Search among crystals of space group Pmmn for a wanted density

Calculations with PBEsol in VASP 6.6.1 were run one candidate at a time to find which of 12 crystals of space group Pmmn had a density of 6.87 g/cm³, within 0.20 g/cm³.

The known mean atomic mass of each candidate is given below.

| candidate | mean atomic mass (u) |
|---|---|
| CuAg2Sn | 99.5 |
| Cu3Sn | 77.3 |
| InAlN2 | 42.5 |
| NaCd | 67.7 |
| Ag2SiO3 | 48.6 |
| Sc3InN4 | 38.2 |
| TiNiSi2 | 40.7 |
| HfTiGe2 | 92.9 |
| CrAl2N3 | 24.7 |
| AlCu3 | 54.4 |
| TiNb | 70.4 |
| RuB2 | 40.9 |

Among crystals of space group Pmmn, earlier results indicated that the density was mostly higher where the mean atomic mass was higher. The search was guided by this. The search began with HfTiGe2. Its density was calculated as 9.12 g/cm³. That was too high, so a crystal with a lower mean atomic mass came next: NaCd, whose mean atomic mass was 67.7 u. It gave 4.67 g/cm³. A straight line through the last two results put the target at a mean atomic mass of about 80.2 u. Of the candidates left, Cu3Sn came nearest, at 77.3 u, and it gave 9.27 g/cm³. A linear estimate based on the last two results gave a mean atomic mass of about 72.3 u. TiNb, with 70.4 u, came nearest of the candidates left and gave 6.80 g/cm³. With this result close enough to 6.87 g/cm³, the search among the crystals was complete.